Here the aim was a product of resistivity and mean free path of 7.059 ×10⁻¹⁶ Ω m², within 0.400 ×10⁻¹⁶ Ω m², among 12 crystals of two elements. Each candidate was calculated in turn at the PBE level in VASP.

The volume per atom of each candidate, known from earlier calculations, is listed in the following table.

<table>
<tr><th>candidate</th><th>volume per atom (Å³)</th></tr>
<tr><td>PdRu (P-3m1)</td><td>14.489</td></tr>
<tr><td>CaLa (P4/mmm)</td><td>39.345</td></tr>
<tr><td>LuAu2 (I4/mmm)</td><td>20.345</td></tr>
<tr><td>ZrHf (P-6m2)</td><td>22.915</td></tr>
<tr><td>CdAu (NiAs type)</td><td>23.125</td></tr>
<tr><td>PtIr (P4/mmm)</td><td>15.052</td></tr>
<tr><td>Nb3Au (Fm-3m)</td><td>17.950</td></tr>
<tr><td>Al5Pt (P4/mmm)</td><td>15.944</td></tr>
<tr><td>AgPt3 (Cu3Au type)</td><td>15.953</td></tr>
<tr><td>ScAl3 (Cu3Au type)</td><td>17.307</td></tr>
<tr><td>FeNi (P3m1)</td><td>11.336</td></tr>
<tr><td>Hf2Zn (I4/mmm)</td><td>19.803</td></tr>
</table>

For crystals of two elements, earlier results indicate that the product of resistivity and mean free path is mostly larger where the volume per atom is larger. This served as a guide in the search.

1. With PdRu as the first candidate, the product of resistivity and mean free path is 6.170 ×10⁻¹⁶ Ω m².
2. Being too low, the value calls for a larger volume per atom. For AgPt3, with 15.953 Å³, the result is 6.876 ×10⁻¹⁶ Ω m².

No other candidates were needed, because this crystal meets the target of 7.059 ×10⁻¹⁶ Ω m² within the tolerance.